Thickness of a film with (100) faces as a means of fixing the electron affinity of SiGeN2O (P2_1)

The question is at which thickness of a film with (100) faces the electron affinity of SiGeN2O (P2_1) comes to 4.305 eV to within 0.020 eV. It is answered by calculations with PBEsol in VASP. The available settings are limited to 4.8, 9.6, 14.4 and 19.2 Å, and each run uses one of these.

At 19.2 Å the first result is 3.893 eV. Since the result at the extreme setting was already too low, the search continues on the one remaining side with 9.6 Å, which gives 4.028 eV. The step went in the right direction but not far enough, so the next run is at 4.8 Å, further on. It gives 4.292 eV. This meets the target of 4.305 eV within the tolerance, and the search stops here.